**Identifying a crystal with a specified density among crystals of the CdI2 type**

Among 11 crystals of the CdI2 type, one with a density of 5.91 g/cm³ within 0.20 g/cm³ is sought. Each candidate is calculated separately using revPBE+D3(BJ) in VASP. The following table gives the known mean atomic mass of every candidate.

| candidate | mean atomic mass (u) |
|---|---|
| PtS2 | 86.4 |
| SnSe2 | 92.2 |
| CrF2 | 30.0 |
| TaSe2 | 113.0 |
| ZrS2 | 51.8 |
| TiTe2 | 101.0 |
| Ta2N | 125.3 |
| TiSe2 | 68.6 |
| PtSe2 | 117.7 |
| SnS2 | 60.9 |
| TaS2 | 81.7 |

The choice was guided by earlier results for crystals of the CdI2 type, in which a higher mean atomic mass mostly comes with a higher density. The first calculation is for TaS2 and gives 7.65 g/cm³. Because the result is too high, SnS2 is calculated next, as its mean atomic mass of 60.9 u is lower. It gives 4.68 g/cm³. From the last two results, a linear estimate gives roughly 69.5 u for the mean atomic mass. The candidate left that comes nearest is TiSe2 (68.6 u). It gives 5.78 g/cm³. This is the crystal being searched for, and the search ends after three runs.